### Worked example: searching films with (100) faces for a target ionisation energy

The task: among 12 films with (100) faces, find one with an ionisation energy of 7.4 eV, give or take 0.1 eV. Each candidate is calculated separately with r2SCAN, using GPAW 26.7.0. The atomic positions and cell shapes were taken from a relaxation with PBEsol.

Here is the band gap of each candidate, taken from earlier calculations.

| candidate | crystal structure | film | band gap (eV) |
|---|---|---|---|
| Ga3As2P(100) | Imm2 | 7.9 Å | 1.34 |
| GaIn2P3(100) | I-4m2 | 8.1 Å | 1.43 |
| AlGa2P3(100) | I-4m2 | 3.9 Å | 2.34 |
| CoSbS(100) | Pmn2_1 | 3.6 Å | 0.33 |
| Al5As4P(100) | Imm2 | 4.0 Å | 2.34 |
| Al2GaP3(100) | I-4m2 | 3.9 Å | 2.51 |
| SiGe3(100) | P-4m2 | 13.9 Å, H-capped | 1.07 |
| GeO2(100) | rutile | 11.1 Å | 2.67 |
| GaIn4P5(100) | Imm2 | 8.2 Å | 1.55 |
| AlGa2AsP2(100) | I-4m2 | 7.8 Å | 1.40 |
| Si5Ge(100) | I-4m2 | 5.8 Å, H-capped | 1.70 |
| NbCrO4(100) | I-4m2 | 7.7 Å | 1.12 |

For films with (100) faces, earlier results show the band gap and the ionisation energy mostly rising together, so a larger band gap suggests a higher ionisation energy. That guides our choice.

As a first try we take Si5Ge(100). The calculated ionisation energy is 5.0 eV.

This is too low, so a crystal with a larger band gap is chosen next: GeO2(100), with a band gap of 2.67 eV. It gives 8.8 eV.

Too high a result points to a smaller band gap, and AlGa2P3(100), at 2.34 eV, is calculated next, yielding 6.0 eV.

A linear estimate from the last two results suggests a band gap of roughly 2.50 eV. We take Al2GaP3(100), whose band gap of 2.51 eV is nearest, and get 6.1 eV.

At this point the exercise has a clear outcome. Following the rule, the wanted crystal should have a band gap from 2.51 eV to 2.67 eV, but no untried candidate lies in that interval. Of the crystals we did compute, Al2GaP3(100) came nearest, with 6.1 eV. In all, the search took four runs.